Aim: among 11 crystals of space group P2, find one with a density of 7.46 g/cm³, within 0.20 g/cm³. Candidates are calculated one by one with PBE in Quantum ESPRESSO. The mean atomic mass is already known for each candidate:

```
candidate    mean atomic mass (u)
SiGe2SnO8                      35
ZrHf2SiO8                      50
Hf2TiSnO8                      54
SiGeCO6                        23
ZnCdW2O8                       56
Sc2TaNbO8                      41
Li2ZnSiGeO6                    25
LaScTa2O8                      56
HfTi3O8                        38
ZrTi2GeO8                      32
Zr3HfO8                        48
```

For crystals of space group P2, mean atomic mass and density have mostly risen together in earlier results: a higher mean atomic mass, a higher density. Candidates are picked accordingly.

For Sc2TaNbO8, calculated first, the result is 5.74 g/cm³.

A higher mean atomic mass should raise the result. Candidate Hf2TiSnO8 (54 u) gives 6.59 g/cm³.

Since the value is below the target, ZnCdW2O8 follows, with its higher mean atomic mass of 56 u. It gives 7.56 g/cm³.

The target was 7.46 g/cm³, and this crystal meets it. Search stopped after three runs.